Among 12 crystals that contain tantalum, a crystal with a density within 0.3 g/cm³ of 14.8 g/cm³ is sought. Each candidate is calculated in turn with MACE-MPA-0, using MACE. For all candidates, the mean atomic mass is known in advance:

```
candidate            mean atomic mass (u)
Ta2Ni (I4/mcm)                        140
Ta2Hg2O7 (Fd-3m)                       80
CaMg4Ta (P-6m2)                        53
TaNb2Ru9 (P-3m1)                      106
Ba3Hf2TaO9 (P4/mmm)                    73
TaIr3 (Cu3Au type)                    189
TaSbO5 (P1)                            55
Ta3Nb3B4C2 (P-3m1)                     74
TaMoSi2Ge2 (I4_1md)                    80
Ta3Nb5N8 (P-6m2)                       70
Ta4W4SiCN4 (C222)                     111
TaNbAl4 (Imma)                         64
```

For crystals that contain tantalum, earlier results indicate that the density is mostly higher where the mean atomic mass is higher. The choice of candidates follows this.

For the first candidate, TaIr3, the density comes out as 20.8 g/cm³. This lies above the target. With its lower mean atomic mass of 140 u, Ta2Ni is calculated next and gives 14.8 g/cm³. With a result inside the tolerance, this is the crystal sought, found after two runs.